### Screening of crystals of space group Cm for a target density

The question addressed is which of 12 crystals of space group Cm has a density of 5.544 g/cm³, within 0.100 g/cm³. The density is calculated one candidate at a time with PBE+D3(BJ) in GPAW. The table below lists the known mean atomic mass of each candidate.

```
candidate	mean atomic mass (u)
Al4Sb2AsP	57
Bi4TeSe2S3	122
Bi4Te3S3	131
Mo3Se5S	79
TaW3S8	82
WMo2S6	63
Cd4SeS3	78
Ga5InSe4S2	70
Ge2SeS3	53
Ti2TeSe2S	69
Sn5Se7S3	83
ZrHf2TeS5	82
```

For crystals of space group Cm, it is known from earlier results that a higher mean atomic mass mostly goes with a higher density. Candidates are chosen with this in mind. A first calculation was made for Bi4TeSe2S3, giving 7.318 g/cm³. The last result lies above the target, which points to a crystal with a lower mean atomic mass. Sn5Se7S3, at 83 u, produces 5.593 g/cm³. Since this crystal meets the target, it is taken as the result of the search, which required two runs.